# A search among crystals of space group C2/m for a prescribed band gap

Among 10 crystals of space group C2/m, we seek one with a band gap of 1.290 eV to within 0.100 eV, calculating the band gap with PBEsol in SIESTA 5.4.2 for one candidate at a time.

The table below lists the previously known mean atomic mass of each candidate.

```
candidate	mean atomic mass (u)
NaLiW2O4	57.70
TaNO	70.32
TiTaSi4	56.86
ZrHf2GeO8	54.07
ScAl5N6	21.99
SiO2	20.03
Al5In2	52.08
FeCo2	57.90
Y2C3N6	27.08
Zr2Cu	82.00
```

Previous results for crystals of space group C2/m reveal an inverse correlation: those with a higher mean atomic mass mostly exhibit a smaller band gap. This informs the order of evaluation.

For the first candidate, ZrHf2GeO8, the calculated band gap is 1.792 eV.

Since the result lies above the target, the next candidate should have a higher mean atomic mass. The choice is FeCo2 (57.90 u), giving 0.000 eV.

A straight line through the last two results places the target at a mean atomic mass of about 55.14 u. Of the remaining candidates, TiTaSi4 (56.86 u) comes closest and gives 0.000 eV.

The search concludes without identifying a suitable crystal. The data gathered so far, together with the search criterion, place the required mean atomic mass in the range 54.07 u to 56.86 u, yet no candidate still awaiting calculation lies in this range. The nearest value, 1.792 eV, belongs to ZrHf2GeO8.